# Finding the pressure at which SrBi2O6 (P-31m) reaches a chosen effective hole mass

Using VASP with MS-PBEl, several runs were made to find the pressure at which SrBi2O6 (P-31m) has an effective hole mass of 3.876 mₑ, allowing a difference of 0.030 mₑ. It should be kept in mind that runs are possible only at 0, 2.5, 5 and 7.5 GPa.

The first run, at 0 GPa, gives 4.317 mₑ. Since the first result was too high and it came from the setting at the very end of the range, the search had to move in the only direction left. This led to 5 GPa, which gave 3.886 mₑ. The result is within the tolerance, so the search is complete after two runs.